# Crystals of space group P4/mmm that contain ruthenium with a desired longitudinal speed of sound

Among 9 crystals of space group P4/mmm that contain ruthenium, we seek one with a longitudinal speed of sound of 6.921 km/s ± 0.050 km/s, computing candidates in turn with HSE06 using the unnamed plane-wave code. The mean nearest-neighbour distance of each candidate is known from earlier calculations, as listed below.

| candidate | mean nearest-neighbour distance (Å) |
|---|---|
| Al4Ni3Ru | 2.499 |
| Al3Ni2Ru | 2.502 |
| AlRu3Mo2 | 2.614 |
| Ta2AlRu3 | 2.665 |
| NbRuMo2 | 2.715 |
| In2Ru | 2.732 |
| AlRu3W2 | 2.622 |
| Ga2Ru | 2.534 |
| Al3Rh2Ru | 2.548 |

Guided by earlier results, in which crystals of space group P4/mmm that contain ruthenium with a larger mean nearest-neighbour distance mostly show a lower longitudinal speed of sound, the search proceeds accordingly.

AlRu3W2 is tried first, with a longitudinal speed of sound of 5.795 km/s. Too low. A smaller mean nearest-neighbour distance is needed, so Al4Ni3Ru (mean nearest-neighbour distance 2.499 Å) is calculated, giving 6.915 km/s. Al4Ni3Ru meets the target with 6.915 km/s, after two runs.